# A target band gap among crystals of space group I-4m2

One at a time, 8 crystals of space group I-4m2 are calculated with PW91 in GPAW until one has a band gap of 1.75 eV, within 0.20 eV. Relaxation of the structures was done first, with PBEsol. The candidates, with their known mean atomic mass:

\begin{tabular}{lr}
\hline
candidate & mean atomic mass (u) \\
\hline
ZrTiO4 & 33.85 \\
GaGeSbSe4 & 82.86 \\
ZrHfSi2O8 & 37.82 \\
MgZn2S3 & 41.87 \\
AlGa2Bi3 & 132.23 \\
Sc2AsPO8 & 26.98 \\
GeBi2Te2S2 & 115.70 \\
TaSi2BiO8 & 47.84 \\
\hline
\end{tabular}

In earlier results for crystals of space group I-4m2, the band gap was mostly smaller where the mean atomic mass was higher. This rule, limited to crystals of space group I-4m2, informs the selection.

The first candidate is ZrHfSi2O8, with a band gap of 4.82 eV. That is too high, so next comes a crystal with a higher mean atomic mass: GaGeSbSe4, at 82.86 u. It gives 0.00 eV. The result falls short. Choosing a lower mean atomic mass leads to TaSi2BiO8 (47.84 u), which gives 1.64 eV. Having found the crystal that meets the target, the search stops after three runs.